To identify a crystal with a volume per atom of 29.7 Å³ (tolerance 0.8 Å³) among 10 crystals of space group P4/mmm, PBE calculations were run in VASP 6.6.1 for one candidate at a time.

The table below lists the mean atomic mass, known in advance for each candidate.

```
candidate  mean atomic mass (u)
BeSe5                     67.31
KY3Hg                    101.28
ZrF3                      37.05
RuH4Cl                    23.43
Li4C2F                    10.11
Sn3P4                     68.58
ScSb2N3                   55.08
Bi3SbO3                  113.81
RbYSi2                    57.64
GaSeS2                    53.20
```

Candidates were selected using the trend found earlier for crystals of space group P4/mmm: a higher mean atomic mass mostly came with a larger volume per atom.

The initial candidate, ScSb2N3, gave a volume per atom of 16.6 Å³.

The result was too low, so a crystal with a higher mean atomic mass was chosen next: KY3Hg, with a mean atomic mass of 101.28 u. It gave 51.6 Å³.

The straight line through the previous two results reached the target at a mean atomic mass of about 72.37 u. Among those left, Sn3P4 was nearest, at 68.58 u, and its result was 22.7 Å³.

No further candidate was calculated. Taken together, the results and the search rule indicated mean atomic mass between 68.58 u and 101.28 u for the wanted crystal, yet no untried candidate had a value there. Of all the results, that of Sn3P4 came closest, with 22.7 Å³.